Goal: a mean nearest-neighbour distance of 2.4060 Å, within 0.0300 Å, among 13 crystals of space group R-3m that contain copper. Candidates are calculated singly with PBEsol in the unnamed code. The mean atomic mass of each candidate is already known and is listed below.

| candidate | mean atomic mass (u) |
|---|---|
| CuPdSi4 | 47.05 |
| Cu3AgO2 | 55.08 |
| ZnCu | 64.46 |
| Co6Cu | 59.59 |
| MgCuO2 | 29.96 |
| CoCuSi4 | 39.14 |
| K5CuSb2 | 62.82 |
| Al2CuB6 | 20.26 |
| Al3Cu4 | 47.88 |
| NbCuN2 | 46.12 |
| InCu3O2 | 56.24 |
| NiCuO2 | 38.56 |
| Ga2Cu3 | 66.02 |

Among crystals of space group R-3m that contain copper, a higher mean atomic mass mostly goes with a larger mean nearest-neighbour distance, as earlier results show. The search uses this to pick candidates. For the first candidate, Al3Cu4, the result is 2.5496 Å. The result is too high. With a lower mean atomic mass of 39.14 u, CoCuSi4 is next and gives 2.3052 Å. A straight line through the last two results puts the target at a mean atomic mass of about 42.74 u. Of the remaining candidates, NbCuN2 comes nearest, at 46.12 u, and gives 1.8894 Å. The result for NbCuN2 moved away from the target, against the rule of thumb. So the mean atomic mass is not all that counts, and the search goes on. To bring the value up, we take CuPdSi4, a crystal with a higher mean atomic mass of 47.05 u. The result is 2.4202 Å. Its value matches the target of 2.4060 Å within the tolerance, so this is the crystal we were looking for.